Among 11 crystals that contain cadmium, the aim is to find one with a formation energy of -1.858 eV/atom, within 0.090 eV/atom, by calculating the formation energy with PBE in VASP for one candidate after another.

For every candidate the mean atomic mass is already known, as listed below.

| candidate | structure | mean atomic mass (u) |
|---|---|---|
| Mg6ZnCdO8 | C2/m | 28.2 |
| CdAg2 | Immm | 109.4 |
| Mg2Zn2CdO5 | R3m | 37.2 |
| Tl2Cd2CuO6 | I4/mmm | 72.1 |
| MgCd2Ag3 | P-3m1 | 95.5 |
| TiCdNiCu | P4mm | 70.6 |
| ZnCd2Te3 | Cm | 112.2 |
| Cd3Si3B2C2 | P-6m2 | 46.7 |
| Cd2P2O7 | C2/m | 36.3 |
| SrCdF4 | P4/mmm | 46.0 |
| BaCaCd4Sb4 | P2/m | 111.4 |

Since earlier results for crystals that contain cadmium show a higher mean atomic mass mostly going with a higher formation energy, the candidates are chosen accordingly.

1. For ZnCd2Te3, the first candidate, the result is -0.445 eV/atom.
2. Since the result is too high, the next candidate has a lower mean atomic mass. This is Tl2Cd2CuO6, at 72.1 u, and it gives -0.590 eV/atom.
3. Next, because the value is too high, comes Cd2P2O7, whose mean atomic mass of 36.3 u is lower. Its result is -1.914 eV/atom.

The crystal thus meets the target within the tolerance, and the search ended.